Finding a crystal with a set defect formation energy among germanium vacancies in crystals that contain nitrogen

Candidates: 9 germanium vacancies in crystals that contain nitrogen. Target defect formation energy: 9.6 eV, within 0.2 eV. Method: PBEsol in VASP 6.6.1, one candidate at a time.

Earlier calculations give the outward shift of the neighbours of each candidate:

```
candidate,crystal structure,defect,mean outward shift of neighbours (Å)
Mg2GeSnN4,Pc,"Ge vacancy, cell of 31 atoms",0.24
SiGe3Sn2N8,C2/m,"Ge vacancy (6-fold site), cell of 27 atoms",0.09
Ge2SiN4,Cc,"Ge vacancy (site 2 of 2), cell of 27 atoms",0.06
Ge5SnN8,Pm,"Ge vacancy (site 4 of 5), cell of 27 atoms",0.08
HfSi2Ge2SnN8,P1,"Ge vacancy (site 1 of 2), cell of 27 atoms",0.36
Ge3Sn3N8,P-6,"Ge vacancy, cell of 27 atoms",0.50
Si3Ge3N8,P-6,"Ge vacancy, cell of 27 atoms",0.02
SiGeN2O,Cm,"Ge vacancy, cell of 29 atoms",-0.08
Zr3Ge3N8,R3,"Ge vacancy, cell of 27 atoms",0.30
```

Earlier results for germanium vacancies in crystals that contain nitrogen show a trend. Those with a larger outward shift of the neighbours mostly have a lower defect formation energy. This guides the choice.

The opening candidate, the Ge vacancy in Zr3Ge3N8, yields 5.2 eV. Too low. The Ge vacancy in SiGeN2O, with a smaller outward shift of the neighbours of -0.08 Å, comes next. It yields 10.3 eV. Fitting a straight line to the last two points gives an outward shift of the neighbours of about -0.03 Å. The Ge vacancy in Si3Ge3N8, at 0.02 Å, is the nearest match left. It yields 9.5 eV. This is the crystal sought. The search ends after three runs.